At which biaxial strain in the (0001) plane does MgZnNF (P-6m2) attain a volume per atom of 12.05 Å³, to within 0.02 Å³? This was determined from SevenNet-0 calculations performed with SevenNet. Calculations are available only at the following settings: -3, -2, -1 and 0 %.

The first run, at 0 %, gives 12.43 Å³. It is known that stretching a crystal usually gives it more volume. As the value so far was too high, the search moved to −2 %, where the result was 12.18 Å³. From a linear estimate based on the last two runs, the target should be reached near −3.0 %. The run at −3 %, the nearest available setting, gives 12.06 Å³. The search concludes at −3 %, whose value of 12.06 Å³ meets the target.